This section determines the share of Ga replaced by Al for which Ga2O3 (R-3c) attains a band gap of 5.154 eV, to within 0.200 eV, using HSE06@PBE calculations in GPAW. The crystal structures used here had been relaxed beforehand with r2SCAN. For this question, the available settings are 0, 25, 50, 75 and 100 %. Runs at any setting in between cannot be made.

Starting at 75 %, the calculation returns 6.789 eV. The value lies above the target. Since one run alone does not indicate the direction to take, a second calculation is done at 100 %, which gives 8.098 eV. The last two runs define a straight line that crosses the target at about 44 %. Of the available settings, 50 % is closest, and it yields 5.803 eV. By a linear estimate from the two most recent runs, the target lies at about 36 %. The calculation at the nearest available setting, 25 %, gives 5.184 eV. This result lies close enough to the target, so no further runs are needed.